Which biaxial strain in the (0001) plane gives the wanted density for In4GeTe6S (P-3m1)

Target: a density of 6.302 g/cm³ for In4GeTe6S (P-3m1), within 0.010 g/cm³. The setting to vary is the biaxial strain in the (0001) plane. All runs use r2SCAN+rVV10 in VASP 6.6.1. Only -3, -2, -1 and 0 % can be used. Other settings are not available for runs.

The opening run uses 0 %. It yields 6.242 g/cm³.

So far the result is too low. Since stretching a crystal usually lowers its density, the search moves to -2 %. That run gives 6.376 g/cm³.

The last two runs define a straight line. It meets the target near -0.9 %. The run is made at -1 %, the nearest setting, and gives 6.307 g/cm³.

This is within the tolerance. The search ends.